**Density among crystals that contain tungsten**

To find which of 14 crystals that contain tungsten came to a density of 4.2 g/cm³, within 0.4 g/cm³, candidates were calculated singly in SIESTA 5.4.2 with vdW-DF. For all candidates, the mean atomic mass was known beforehand:

| candidate | structure | mean atomic mass (u) |
|---|---|---|
| W3MoO12 | Pmmm | 52 |
| TiWO5 | I4mm | 45 |
| Nb3W4Mo | Cmm2 | 139 |
| HfWO5 | Cc | 63 |
| NbWCN | R3m | 76 |
| WO2 | rutile | 72 |
| ZrW3C4 | R-3m | 86 |
| NbWO5 | I4mm | 51 |
| VWO5 | Cc | 45 |
| Ti2Cu3IrW2 | I4mm | 106 |
| TaW2Mo | F-43m | 161 |
| Ti2NiCu3W2 | I4mm | 89 |
| WSi2C3 | P3m1 | 46 |
| Hf2NbWO8 | Pm | 63 |

Among crystals that contain tungsten, a higher mean atomic mass had mostly gone with a higher density in earlier results. The choice was guided by this.

The search began with ZrW3C4, which gave 12.6 g/cm³.

The result was too high, so a crystal with a lower mean atomic mass was taken next: TiWO5, whose mean atomic mass is 45 u. It gave 4.1 g/cm³.

This crystal matched the target of 4.2 g/cm³, and the search was ended after two runs.